# Setting the maximum atomic spin moment of Sr2TiMnO6 (P4/mmm) through adjustment of the biaxial strain in the (001) plane

The question addressed here is which biaxial strain in the (001) plane gives Sr2TiMnO6 (P4/mmm) a maximum atomic spin moment of 2.683 μB, to within 0.005 μB. Runs are carried out with PBEsol in CP2K. Runs may be carried out at -1.6, -0.8, 0, +0.8 and +1.6 %, and at no other settings.

Run one is made at 0 % and gives 2.693 μB. That is too high, but which way to go is not yet known from one run. A trial at +0.8 % gives 2.721 μB. Reversing direction after a step the wrong way, a run at -1.6 % gives 2.653 μB. A straight line through the last two runs reaches the target at about -0.54 %. The nearest available setting is -0.8 %, which gives 2.670 μB. The search ends without a match. Settings -0.8 % and 0 % are neighbours, and their results bracket the target of 2.683 μB, yet both fall outside the tolerance. Of the two, 0 % comes closest, with 2.693 μB, and linear interpolation puts the target at roughly -0.35 %.

A summary of the runs, in the order in which they were undertaken, is given in the following table.

| strain (%) | max. spin moment of an atom (μB) |
|---|---|
| 0 | 2.693 |
| 0.8 | 2.721 |
| -1.6 | 2.653 |
| -0.8 | 2.670 |